Which of 15 crystals that contain cobalt has a band gap of 2.332 eV, within 0.100 eV? We calculate the band gap one candidate at a time with PBEsol+U in VASP. All structures had previously been relaxed with PBEsol, a different method from the one used for the properties.

The following table collects the mean atomic mass, which is known in advance for all candidates.

```
candidate         structure  mean atomic mass (u)
NaCoO2                 R-3m                  28.5
Zn3CoO4                  Pm                  39.9
CoHg3O4                  Pm                  90.6
Li2CoCl4               Cmmm                  30.7
CdCo2SnO6                R3                  44.5
SrCoO3     cubic perovskite                  38.9
GdCo3Ni2               Cmmm                  75.2
CoPdTeO                 R3m                  77.2
NbCoO4                 C2/m                  36.0
GdCo5                P6/mmm                  75.3
CoF2                 rutile                  32.3
MgCoO2               Pmn2_1                  28.8
CoCuF8                   C2                  27.4
NaLiCo2O4              R-3m                  26.5
ZnCoTe2               P-4m2                  94.9
```

Among crystals that contain cobalt, a higher mean atomic mass has mostly gone with a smaller band gap in earlier results, which helped direct the search.

For the first candidate, CdCo2SnO6, the calculation gives 1.524 eV. The value falls short of the target, so the next candidate has a lower mean atomic mass. This is NaLiCo2O4, with 26.5 u, and it gives 2.325 eV. Its value matches the target of 2.332 eV within the tolerance, so this crystal is the one the search was looking for.